## Finding the biaxial strain in the (0001) plane that gives MgZnO2 (R3m) a chosen maximum zone-centre phonon frequency without LO shift

My aim was to find the biaxial strain in the (0001) plane for which the maximum zone-centre phonon frequency without LO shift of MgZnO2 (R3m) comes to 537.1 cm⁻¹ with an accuracy of 0.7 cm⁻¹. I did this with WC in SIESTA. The settings available to me were 0, +0.5, +1 and +1.5 %, and no others.

The first calculation was at 0 %, and the result was 550.6 cm⁻¹. Since I had started at one end of the range and the result was too high, I could only move in one direction. I chose +0.5 % next, and it gave 544.8 cm⁻¹. The straight line through the two most recent points meets the target at about +1.16 %, so I chose +1 % as the nearest possible setting. This gave 539.9 cm⁻¹. A linear estimate from the last two runs put the target at about +1.29 %. I could not use that value exactly, so I ran +1.5 % instead and obtained 536.6 cm⁻¹. That is close enough to the target of 537.1 cm⁻¹, and the search ended after four runs.